Finding a crystal with a wanted longitudinal speed of sound among crystals of space group P3m1

This search covers 10 crystals of space group P3m1. The aim is a longitudinal speed of sound of 3.8 km/s, with a tolerance of 0.1 km/s, and the longitudinal speed of sound is computed with HSE06 in the unnamed plane-wave code for one candidate at a time. Earlier calculations already give the mean nearest-neighbour distance for every candidate. These values are collected here.

| candidate | mean nearest-neighbour distance (Å) |
|---|---|
| VMoSi2C4 | 1.898 |
| HfTa2SiC4 | 2.010 |
| MgZnO2 | 1.975 |
| MgHfN2 | 2.074 |
| InNiAuSn | 2.622 |
| MgZnS2 | 2.376 |
| Ta2NbSiC4 | 2.001 |
| ZrCuN2 | 2.027 |
| MgZrN2 | 2.082 |
| GaB2SbAs2 | 2.146 |

Within crystals of space group P3m1, earlier results link a larger mean nearest-neighbour distance to a lower longitudinal speed of sound in most cases. This relation shapes the choice of candidates. For the first candidate, VMoSi2C4, the result is 8.4 km/s. Too high. We therefore moved to a larger mean nearest-neighbour distance and took InNiAuSn, with 2.622 Å. It yields 3.7 km/s. This crystal is the one we were looking for, so the search stops here.